This search goes through 11 films with (110) faces that contain gold looking for a work function of 2.2 eV within 0.1 eV. The work function of each candidate comes from a separate PBE calculation in SIESTA.

The table below lists the mean nearest-neighbour distance of each candidate, taken from earlier calculations.

```
candidate        crystal structure                     film  mean nearest-neighbour distance (Å)
LaYAu2(110)                      –   10 Å, Y at the surface                               3.0418
La2ZnAu(110)                P4/mmm                   10.7 Å                               3.1277
Zr4Zn2AuPd(110)                  –  10 Å, Au at the surface                               2.8685
MgAu(110)                CsCl type                    6.9 Å                               2.8260
Mg2AgAu(110)                     –   9 Å, Ag at the surface                               2.8216
LaAu(110)                        –  10 Å, La at the surface                               3.1305
CrAu4(110)                    I4/m                    9.2 Å                               2.8215
Ni2AuSn(110)               Heusler                    4.4 Å                               2.6218
Mg2CuAu(110)                     –   9 Å, Cu at the surface                               2.7645
Cu3Au2Sn10(110)                  –   8 Å, Au at the surface                               2.6299
InAuSn(110)                   C2/m                   10.7 Å                               2.8554
```

Previous results for films with (110) faces that contain gold show work function mostly decreasing as mean nearest-neighbour distance increases, so the candidates are chosen with that in mind.

The first candidate is Mg2AgAu(110), and its work function comes out at 3.8 eV. We need to come down, so we try LaAu(110), whose mean nearest-neighbour distance of 3.1305 Å is larger. The calculation gives 2.2 eV. This is the crystal we were looking for, and the search ends here.